To find a crystal with a minimum direct gap of 3.2 eV, within 0.1 eV, among 12 crystals with the wurtzite structure, we calculate the minimum direct gap of the candidates one by one, with rSCAN in GPAW. For the structures themselves we relied on a previous relaxation with PBE. For every candidate we already have the mean atomic mass, and the table gives it.

```
candidate  mean atomic mass (u)
ZnS                        48.7
GaP                        50.3
BeTe                       68.3
AlP                        29.0
SnC                        65.4
ZnSe                       72.2
SiC                        20.0
GaN                        41.9
AlSb                       74.4
AlN                        20.5
ZnTe                       96.5
CdTe                      120.0
```

In earlier results for crystals with the wurtzite structure, the mean atomic mass and the minimum direct gap mostly move in opposite directions: a higher mean atomic mass tends to come with a smaller minimum direct gap. This informs which candidate we take.

We start with CdTe, which gives 1.1 eV.

We are below the target, so we move to a lower mean atomic mass and take BeTe (68.3 u). The result is 3.2 eV.

That matches the target of 3.2 eV, so this crystal is the one sought.